Out of 11 films with (11-20) faces that contain nitrogen, we want the one with a band gap of 2.781 eV, within 0.100 eV. Calculations use PBE in VASP and treat one candidate at a time. Previous calculations have already given the mean nearest-neighbour distance of all candidates, summarised below.

```
candidate         crystal structure                    film  mean nearest-neighbour distance (Å)
TaNbN2(11-20)                 P-6m2                   8.9 Å                                2.157
Al2Ga2PN3(11-20)               P3m1                   8.3 Å                                1.943
HfMoN2(11-20)                 P-6m2                   6.0 Å                                2.072
AlN(11-20)                 wurtzite                   6.3 Å                                1.828
NbVN2(11-20)                  P-6m2                   7.2 Å                                2.032
CaCN2(11-20)                   R-3m                   3.7 Å                                1.502
TiHgN2(11-20)                  P3m1                   5.1 Å                                1.897
NbMo2N3(11-20)                    –  9 Å, Nb at the surface                                2.133
GaAlN2(11-20)                     –  8 Å, Ga at the surface                                1.872
NbMoN2(11-20)              P6_3/mmc                   7.2 Å                                2.112
MgAl2N2(11-20)                 R-3m                   4.5 Å                                1.889
```

Earlier results for films with (11-20) faces that contain nitrogen show that those with a larger mean nearest-neighbour distance mostly have a smaller band gap. We use this to decide which candidate to try next.

We start with TiHgN2(11-20) and obtain 1.307 eV. The result is below target, so AlN(11-20), with a smaller mean nearest-neighbour distance of 1.828 Å, is next. It gives 2.763 eV. We have found the crystal we were looking for, after two runs.